Which of these 12 point defects in crystals that contain nitrogen has a change in volume per atom of 4.7 %, within 0.2 %? We calculate the change in volume per atom with PET-MAD-S 1.6 in UPET, one candidate at a time.

Before starting, it helps to look at what is already known. The distance to the site's neighbours of each candidate has been calculated before and is given below.

| candidate | crystal structure | defect | mean distance to neighbours (Å) |
|---|---|---|---|
| ZrWN2 | P-6 | 16.7% Bi | 2.397 |
| VN | WC type | 12.5% C | 2.066 |
| Mg2MoN2Cl | P-6m2 | W-doped, cell of 24 atoms | 2.201 |
| MoN | P6_3/mmc | 25% Cl | 2.682 |
| Ti2Nb2CN3 | I4/mmm | W-doped, cell of 32 atoms | 2.150 |
| HfTi3N4 | Cmmm | 12.5% O | 2.257 |
| Zr3HfCN3 | P3m1 | P-doped, cell of 32 atoms | 2.443 |
| Mo2AlN | P6_3/mmc | 25% P | 2.499 |
| ZrTiN2 | R-3m | Nb-doped, cell of 28 atoms | 2.220 |
| Nb4WCN4 | P3m1 | S-doped, cell of 40 atoms | 2.346 |
| ZrHf2CN2 | P3m1 | Cl-doped, cell of 24 atoms | 2.488 |
| Ti2CN | Pmmm | 16.7% Zr | 2.202 |

Earlier results for point defects in crystals that contain nitrogen show that those with a larger distance to the site's neighbours mostly have a larger change in volume per atom. We use this to guide the choice.

The first candidate is Nb-doped ZrTiN2, and its change in volume per atom comes out as 0.8 %. To bring the result up, we pick a crystal with a larger distance to the site's neighbours, namely S-doped Nb4WCN4 at 2.346 Å. The calculation gives 1.7 %. We fell short, so next comes P-doped Zr3HfCN3, whose distance to the site's neighbours of 2.443 Å is larger. Its result is 2.7 %. A straight line through the last two results puts the target at a distance to the site's neighbours of about 2.637 Å. Of the candidates left, MoN with 25% Cl comes nearest, with 2.682 Å, and it gives 18.6 %. The linear estimate gives a distance to the site's neighbours of about 2.473 Å. The nearest candidate left is Cl-doped ZrHf2CN2, whose distance to the site's neighbours is 2.488 Å, and its result is 2.9 %. A linear estimate from the last two results points to a distance to the site's neighbours near 2.510 Å. The closest remaining candidate is Mo2AlN with 25% P (2.499 Å), which gives 4.6 %. This crystal meets the target of 4.7 % within the tolerance, so it is the one we were looking for. The search took six runs.